Finding the biaxial strain in the (0001) plane that gives Al2PN (R3m) a chosen in-plane stress

The question here is which biaxial strain in the (0001) plane gives Al2PN (R3m) an in-plane stress of -6.4 GPa, to within 0.6 GPa. Calculations with MACE-MPA-0, run in MACE, are used to answer it. Within this protocol, a run can be made at each of -3, -1.5, +1.5 and +3 %, and at no setting outside this list.

Run 1 is made at +1.5 %. It gives 3.2 GPa.

So far the result is too high. It is known that more stretching needs more tensile stress. The search therefore continues with -3 %, and the calculation returns -6.2 GPa.

The deviation from the target is now within the tolerance. The search therefore ends after two runs.